This search covered 9 crystals of three elements and sought a Young's modulus of 128.35 GPa, within 5.00 GPa. Each candidate was calculated individually with rSCAN using VASP. The following table lists the candidates together with their volume per atom, taken from earlier calculations.

| candidate | structure | volume per atom (Å³) |
|---|---|---|
| Si4GeSn | I-4m2 | 22.75 |
| HfPbO3 | cubic perovskite | 13.93 |
| MgCdO2 | P4/mmm | 11.58 |
| Ge4Se3S | Pm-3m | 21.59 |
| HfPtSi | half-Heusler | 18.57 |
| TiPtGe | half-Heusler | 17.54 |
| MgBe2P2 | P-3m1 | 14.17 |
| HfSiC2 | P3m1 | 13.04 |
| HfNF | half-Heusler | 11.13 |

Previous results on crystals of three elements showed the volume per atom and the Young's modulus mostly moving in opposite directions, those with a larger volume per atom having a lower Young's modulus. This guided the search. For HfNF, calculated first, the Young's modulus came out as 255.36 GPa. The value lay above the target, and the search moved to a larger volume per atom. The candidate Ge4Se3S, with a volume per atom of 21.59 Å³, gave 119.92 GPa. The result fell short of the target, so a candidate with a smaller volume per atom was calculated next. For HfPtSi, with 18.57 Å³, the result was 195.08 GPa. The search terminated after three runs without identifying the wanted crystal. Its volume per atom was constrained by the results and the guiding rule to lie between 18.57 Å³ and 21.59 Å³, yet the untried candidates all lay outside this range. The result closest to it was 119.92 GPa, obtained for Ge4Se3S.